Which of 11 crystals that contain germanium has an effective hole mass of 1.401 mₑ, within 0.060 mₑ? To find out, I calculated the effective hole mass with r2SCAN+rVV10 in VASP for one candidate after another. The structures used here had already been relaxed with r2SCAN. For reference, this table shows the band gap of each candidate from earlier calculations.

```
candidate	band gap (eV)
SiGe2SnO8 (Pmmm)	2.547
Cd2GeSnAsP3 (P1)	0.729
Hf3Ge3N8 (P-6)	2.006
Zr3Ge3N8 (P-6)	1.889
Zr3GeO8 (Pmmm)	1.918
ZnGeO2 (R-3m)	0.643
SiGe2SnO8 (Pm)	2.570
Si2GeSnO8 (Immm)	3.329
Cd2Ge2AsP3 (C2)	0.919
GeSn3O8 (Pmmm)	1.518
Zr2NiPtGe2 (P-4m2)	0.487
```

For crystals that contain germanium, the earlier data suggest a pattern: the band gap and the effective hole mass mostly rise together. So when I needed a larger effective hole mass, I looked at candidates with a larger band gap.

I calculated Cd2Ge2AsP3 first. The result was 0.153 mₑ.

The result was below the target, so the next run was SiGe2SnO8 (Pm), with its larger band gap of 2.570 eV. It gave 1.358 mₑ.

The value is close enough to 1.401 mₑ, so this crystal is the one I wanted, found after two runs.